## RuWO4 (Cmmm): setting the mean nearest-neighbour distance through the choice of biaxial strain in the (010) plane

To find the biaxial strain in the (010) plane at which RuWO4 (Cmmm) has a mean nearest-neighbour distance of 1.943 Å (within 0.002 Å), I ran a series of PBE calculations in VASP 6.6.1. Runs are possible at -3, -2, -1 and 0 % and at no other settings.

At 0 %, the calculation gives 1.977 Å. At this point the result is too high. It is known that stretching a crystal usually moves its atoms apart, so the search moves to -2 %. This gives 1.955 Å. A straight line through the last two runs reaches the target at about -3.1 %. The nearest available setting is -3 %, which gave 1.943 Å. The result is within the tolerance, which ends the search after three runs.